To settle which share of Te replaced by Se yields a lattice parameter b of 4.3393 Å for Bi2Te3 (R3m), within 0.0100 Å, a series of SevenNet-0+D3(BJ) calculations was run in SevenNet 0.13.0. Runs are available at 0, 33.3, 66.7, 83.3 and 100 % and at no other settings.

Starting at 83.3 %, the calculation returns 4.1489 Å.

The result lies below the target. To find out which way to go, a second run is made at 100 %, and it gives 4.1286 Å.

Since the last step led in the wrong direction, the next calculation goes to the opposite side, at 66.7 %, and yields 4.1775 Å.

The last step went the right way but not far enough, so the next run goes further, to 33.3 %. It gives 4.2562 Å.

Heading the right way but not yet far enough, the search pushes on to 0 %, where the result is 4.3325 Å.

That falls inside the tolerance, which brings the search to a close.